At which biaxial strain in the (010) plane does the mean nearest-neighbour distance of Zr2HfTiO8 (Cm) reach 2.0054 Å, within 0.0010 Å? We answer this with r2SCAN calculations in VASP 6.6.1. Runs can be carried out at -0.75, 0, +0.75 and +1.5 % but not in between or beyond these settings.

The first run, at 0 %, gives 2.0079 Å.

So far the value is too high. Since stretching a crystal usually moves its atoms apart, the next run moves to the side that this points to, with -0.75 %, and gives 2.0012 Å.

The search ends without a setting that meets the tolerance. The target of 2.0054 Å lies between the results for -0.75 % and 0 %, two neighbouring settings, but neither is close enough. The nearer of the two is 0 %, with 2.0079 Å, and a straight line between the two results reaches the target at about -0.28 %.